We search 14 crystals with the rutile structure for a band gap of 4.488 eV, allowing 0.200 eV. The band gap of each candidate is computed separately with HSEsol in VASP 6.6.1. Structures used here come from earlier relaxations with PBEsol.

The mean atomic masses of the candidates, known in advance, are:

| candidate | mean atomic mass (u) |
|---|---|
| TiO2 | 26.6 |
| MgF2 | 20.8 |
| PbH2 | 69.7 |
| PrO2 | 57.6 |
| NiF2 | 32.2 |
| NbS2 | 52.3 |
| WS2 | 82.7 |
| HgH2 | 67.5 |
| FeF2 | 31.3 |
| BeH2 | 3.7 |
| MgH2 | 8.8 |
| WO2 | 71.9 |
| HfO2 | 70.2 |
| SbO2 | 51.3 |

Among crystals with the rutile structure, a higher mean atomic mass has mostly gone with a smaller band gap in earlier results, and the search uses this as a guide.

We begin with PrO2, which gives 2.903 eV. This is too low, so the next candidate has a lower mean atomic mass: SbO2, with 51.3 u. It gives 0.000 eV. Against the rule of thumb, SbO2 took the value further from the target. The mean atomic mass alone does not decide the outcome, and we go on. Since the value is below the target, we turn to MgH2, with a lower mean atomic mass of 8.8 u. It returns 4.611 eV. This is within the tolerance, so this crystal is the one sought.